The change in volume per atom as a criterion for choosing among lanthanum-doped crystals

Among 11 lanthanum-doped crystals, one with a change in volume per atom of 2.8 %, within 0.2 %, is wanted. Calculations with PBE in VASP treat one candidate at a time.

The table below lists the distance to the site's neighbours of each candidate, as known from earlier calculations.

```
candidate   crystal structure                                                              defect  mean distance to neighbours (Å)
ZrSiC2                   P3m1                                          La-doped, cell of 32 atoms                            2.363
Sr3HfTi2O9             P4/mmm                                          La-doped, cell of 30 atoms                            2.781
BaSrZn2Ge2              P-6m2                                          La-doped, cell of 24 atoms                            3.460
SrCa2MgSi2             P2_1/c                                          La-doped, cell of 24 atoms                            3.332
CeO2                 fluorite                                          La-doped, cell of 24 atoms                            2.468
MgZnO2                   P3m1  La-doped, −1% biaxial strain in the (0001) plane, cell of 36 atoms                            2.264
Sr2ZrSnO6                I4/m                                          La-doped, cell of 30 atoms                            2.697
ZrHfO4                  P-4m2                                          La-doped, cell of 24 atoms                            2.414
YSb                 rock salt                                          La-doped, cell of 32 atoms                            3.174
BaSnS2                 P2_1/c                                          La-doped, cell of 32 atoms                            2.974
SrTiO3                 P4/mmm   La-doped, +1% biaxial strain in the (001) plane, cell of 30 atoms                            2.756
```

Among lanthanum-doped crystals, a larger distance to the site's neighbours has in earlier results mostly gone together with a smaller change in volume per atom. The search draws on this tendency.

1. Starting with La-doped SrCa2MgSi2, we obtain 0.6 %.
2. The next candidate, La-doped BaSnS2, has a smaller distance to the site's neighbours of 2.974 Å, since the last result was too low. It gives -1.9 %.
3. With La-doped BaSnS2, the search moves away from the target. The distance to the site's neighbours clearly does not account for everything. We proceed nonetheless. Since the value is too low, the next candidate should have a smaller distance to the site's neighbours. For La-doped MgZnO2 (2.264 Å), the result is 2.7 %.

This lies within the tolerance. This crystal is the one that was sought.